Among 13 crystals that contain silicon, we look for one whose density is 4.5 g/cm³, give or take 0.1 g/cm³, using PBE in the unnamed plane-wave code to calculate one candidate after another. For each candidate, the table below gives its mean atomic mass, which is known beforehand.

```
candidate    structure  mean atomic mass (u)
HfIn4SiO6           Cm                    63
Ti5Si              R32                    45
Si3C2             R-3c                    22
SiGe4           P6/mmm                    64
Si5C            P4/mmm                    25
Nb4Si            Pm-3m                    80
TiSi2O4         P4/mmm                    24
SiO               Pnma                    22
PdWSi5          P4/mmm                    62
Si4BN3           I-42m                    21
Nb2Si      cubic Laves                    71
Si3B        Cu3Au type                    24
Al3Si2I           R-3m                    44
```

The search is guided by earlier results for crystals that contain silicon, in which a higher mean atomic mass usually came with a higher density. For Si3B, the first candidate, the result is 3.2 g/cm³. The value is below the target, so the next choice is Al3Si2I, with a higher mean atomic mass of 44 u, and it gives 3.3 g/cm³. That is too low, so the next candidate should have a higher mean atomic mass: PdWSi5, at 62 u. It gives 6.8 g/cm³. If the last two results are joined by a straight line, the target falls at a mean atomic mass of roughly 50 u. Of the remaining crystals, Ti5Si (45 u) is nearest, and it yields 4.5 g/cm³. That matches the target of 4.5 g/cm³ within the tolerance, so the search ends with this crystal.